**Finding the biaxial strain in the (111) plane that gives ZrPdSn (half-Heusler) the maximum zone-centre phonon frequency without LO shift we want**

We now use MACE and MACE-MPA-0 to find out at what biaxial strain in the (111) plane the maximum zone-centre phonon frequency without LO shift of ZrPdSn (half-Heusler) comes to 181.6 cm⁻¹, allowing a tolerance of 0.7 cm⁻¹. Only the following settings are available for the runs: -1.5, -0.75, 0, +0.75 and +1.5 %.

The first run, at +1.5 %, gives 171.9 cm⁻¹. Because the first run was already at an extreme setting and came out too low, only settings in the other direction remain. We therefore move to 0 %, which gives 177.7 cm⁻¹. Using a linear estimate based on the last two runs, the target should lie at about -1.01 %. We try -0.75 %, the nearest available setting, which gives 181.4 cm⁻¹. The result is close enough to the target value of 181.6 cm⁻¹, so no further runs are needed.